Screening crystals of four elements by effective electron mass

One at a time, candidates from 8 crystals of four elements are calculated with PBE in VASP until one shows an effective electron mass of 0.283 mₑ, within 0.030 mₑ. Previous calculations provide the band gap for all candidates.

\begin{tabular}{lrr}
\hline
candidate & structure & band gap (eV) \\
\hline
K3TaNb2O9 & P4mm & 1.51 \\
ZnCd3Te2Se2 & Cmm2 & 0.45 \\
Na2TiWO6 & R3 & 2.25 \\
Y2AlGaO6 & R-3 & 4.70 \\
Ba2Hf2SO5 & I4/mmm & 2.16 \\
Zn4GaInO7 & P6\_3/mmc & 0.95 \\
Mg3Cd3Se2S4 & P3m1 & 1.25 \\
NaHf2BiO6 & P4mm & 2.76 \\
\hline
\end{tabular}

Previous results for crystals of four elements show band gap and effective electron mass rising mostly together, those with a larger band gap having a larger effective electron mass. This guides the selection. First, Zn4GaInO7 is calculated. Its effective electron mass comes out as 0.166 mₑ. The result is too low. The next candidate therefore has a larger band gap: K3TaNb2O9, at 1.51 eV, which gives 0.425 mₑ. A straight line through the last two results puts the target at a band gap of about 1.20 eV. Among the crystals left, Mg3Cd3Se2S4 comes nearest, with 1.25 eV, and it gives 0.176 mₑ. After three runs, the search closes without a crystal of the required kind. The rule applied throughout, together with the values obtained, points to a band gap between 1.25 eV and 1.51 eV, yet no remaining candidate lies in that range. Of the computed crystals, Mg3Cd3Se2S4 comes nearest, with 0.176 mₑ.